**CsCdIF2 (Pmmm): biaxial strain in the (001) plane required for a specified volume per atom**

Target: a volume per atom of 27.61 Å³ for CsCdIF2 (Pmmm), within 0.03 Å³. Setting varied: biaxial strain in the (001) plane. Each run is calculated with PBE+D3(BJ) in CP2K. Only the settings -1, -0.5, 0, +0.5 and +1 % are supported for runs.

The first run, at 0 %, gives 27.31 Å³. The current value is too low. Since stretching a crystal usually gives it more volume, the next run uses +0.5 %, which gives 27.45 Å³.

From the last two runs, a linear estimate places the target at about +1.07 %. At +1 %, the nearest setting available, the result is 27.60 Å³. This value is close enough to the target, and the search stops here.